Here the share of Hf replaced by Ti is varied until the calculated lattice parameter c of Hf3Te2 (I4/mmm) lies within 0.0100 Å of 18.1553 Å. All runs use r2SCAN+D3(BJ) in the unnamed plane-wave code. No runs can be made between the listed settings, which are 0, 3.7, 6.67 and 16.67 %.

A first calculation at 16.67 % yields 17.9978 Å. With the starting setting at the edge of what is available and its result below the target, the search can only proceed in one direction. It moves to 3.7 %, where the calculation returns 18.1614 Å. Since the result falls inside the tolerance, the search is complete after two runs.